### Searching crystals that contain tin for a target formation energy

This search asks which of 10 crystals that contain tin reaches a formation energy of −1.53 eV/atom, within 0.06 eV/atom. The formation energy is computed for a single candidate at each step, with PET-OMat-S+D3(BJ) in UPET. Here is the mean nearest-neighbour distance of each candidate, as found in earlier calculations.

```
candidate    structure  mean nearest-neighbour distance (Å)
Sn3SeS5           P3m1                                2.602
Si2GeSn3C4          P1                                2.039
Ge3Sn3N8          Imm2                                2.002
MgSn2Br6         P-31m                                2.761
TiSi8SnC10         R3m                                1.898
Hf2Sn2Se5S3         Cm                                2.620
Mg2SnBr6          C2/m                                2.719
Rb2SnPbBr6      P4/mmm                                3.151
SnPbCl6             R3                                2.522
Sn3Se4S2            R3                                2.656
```

Among crystals that contain tin, a larger mean nearest-neighbour distance has mostly gone with a lower formation energy in earlier results, which helps us decide what to try. Our first calculation is for TiSi8SnC10, and it gives a formation energy of −0.10 eV/atom. Too high. We move to Mg2SnBr6, whose mean nearest-neighbour distance is larger at 2.719 Å, and get −1.52 eV/atom. Mg2SnBr6 meets the target with −1.52 eV/atom, after two runs.